Selection among crystals that contain germanium by band gap

The task is to find which of 10 crystals that contain germanium has a band gap of 1.425 eV, within 0.100 eV. The band gap is calculated for one candidate at a time with revPBE in SIESTA. Before these calculations, all structures were relaxed with PBEsol. The mean atomic mass of each candidate is already known and is listed below.

| candidate | mean atomic mass (u) |
|---|---|
| Nb4GeC3 (P6_3/mmc) | 60 |
| TaGeSnC (P3m1) | 96 |
| Al2SiGeO7 (Cm) | 24 |
| Si3Ge3N8 (R3) | 30 |
| Ta3Co3SiGe2 (P-6) | 99 |
| HfGe2N4 (R3m) | 54 |
| Ti2GeSnO6 (P4/mmm) | 38 |
| HfCuGe (I4/mmm) | 105 |
| Hf3Co3SiGe2 (P-6) | 98 |
| Si4GePbN8 (F-43m) | 36 |

Within crystals that contain germanium, earlier results associate a higher mean atomic mass mostly with a smaller band gap, which guides the choice.

The search begins with HfCuGe, which gives 0.000 eV. This is below the target, so a crystal with a lower mean atomic mass is taken next: Nb4GeC3, with a mean atomic mass of 60 u. It gives 0.000 eV. As the result lies below the target, Si3Ge3N8 is chosen next for its lower mean atomic mass of 30 u. It yields 3.222 eV. A linear estimate from the last two results puts the target near a mean atomic mass of 47 u. The nearest remaining candidate is HfGe2N4 (54 u), which yields 1.030 eV. Since the value falls short of the target, the search moves to a lower mean atomic mass and takes Ti2GeSnO6 (38 u). Its result is 1.362 eV. This meets the target within the tolerance, and the crystal sought is thus identified.